Search over strain along [110] under uniaxial stress for a wanted mean nearest-neighbour distance of KVCuN2 (P-4m2)

Sought: the strain along [110] under uniaxial stress at which KVCuN2 (P-4m2) has a mean nearest-neighbour distance of 2.1377 Å, within 0.0008 Å. Calculations with PBEsol in VASP. Runs are possible only at -2, -1, 0, +1 and +2 %.

The first run, at 0 %, gives 2.1334 Å.

It is known that stretching a crystal usually moves its atoms apart. With the value too low, this favours +1 %, which gives 2.1374 Å. The search is complete after two runs, as this result lies within tolerance.